Searching crystals that contain aluminium for a given band gap

Here the aim is to find, among 12 crystals that contain aluminium, one with a band gap of 3.687 eV, within 0.100 eV. The calculations use r2SCAN in VASP 6.6.1 and cover one candidate at a time.

Earlier calculations give the mean nearest-neighbour distance for every candidate. They are listed below.

```
candidate                  mean nearest-neighbour distance (Å)
TiNbAlC (P6_3mc)                                          2.32
Al3Pd5 (Cmmm)                                             2.59
AlBSbP (P3m1)                                             2.16
TaAlCo2 (P4/mmm)                                          2.50
AlBiO3 (cubic perovskite)                                 2.03
ZnAlSbS (R3m)                                             2.42
Al3In3Sb4P2 (P3m1)                                        2.57
AlGa2Sb3 (Cc)                                             2.66
ScAlMgO4 (R3m)                                            1.93
Mn2AlCo (F-43m)                                           2.56
Al2Ga4AsP5 (P1)                                           2.37
Al4SbAs3 (Pmm2)                                           2.49
```

Among crystals that contain aluminium, the mean nearest-neighbour distance and the band gap mostly move in opposite directions. So a larger mean nearest-neighbour distance points to a smaller band gap. This guides the next choice.

The search starts with Al3In3Sb4P2. It gives 0.000 eV.

This falls short of the target. The next crystal, ScAlMgO4, has a smaller mean nearest-neighbour distance of 1.93 Å. Its result is 5.049 eV.

A linear estimate from the last two results places the target near a mean nearest-neighbour distance of 2.10 Å. The closest remaining candidate is AlBSbP (2.16 Å). It gives 0.868 eV.

By a linear estimate, the target needs a mean nearest-neighbour distance of about 2.00 Å. Among the remaining crystals, AlBiO3 is closest (2.03 Å). It gives 2.082 eV.

The wanted mean nearest-neighbour distance lies between 1.93 Å and 2.03 Å, judging by the results and the rule that guided the search. No untried candidate falls in this range. The search therefore ends here, after four runs. The closest value was 5.049 eV, for ScAlMgO4.